# Searching crystals of space group Cm for a target formation energy

This section searches 11 crystals of space group Cm for one whose formation energy is −0.4728 eV/atom, within 0.0300 eV/atom. Each candidate is calculated in turn with PBE+D3(BJ) in the unnamed plane-wave code. The mean atomic mass of each candidate is already known and is listed below.

| candidate | mean atomic mass (u) |
|---|---|
| ScBN2 | 20.9 |
| Al2GaTl3TeSe5 | 104.9 |
| Zr2HfSe2S4 | 71.9 |
| V2W2Te3S5 | 84.4 |
| ReMoSe2S2 | 84.0 |
| GaIn3TeSe3 | 97.3 |
| GaInSe2 | 85.6 |
| Bi3SbTe3Se3 | 136.8 |
| Ta2NiP3F3 | 63.4 |
| PtW2Se2S4 | 94.3 |
| Ta2W2Te3S5 | 106.1 |

In earlier results for crystals of space group Cm, a higher formation energy is mostly found together with a higher mean atomic mass. This helps in picking the next candidate.

The first candidate is GaIn3TeSe3, and its formation energy comes out as −0.4324 eV/atom. The result is too high. Turning to a lower mean atomic mass, the next candidate is GaInSe2 (85.6 u), which gives −0.4625 eV/atom. This is the crystal sought, since its result meets the target of −0.4728 eV/atom.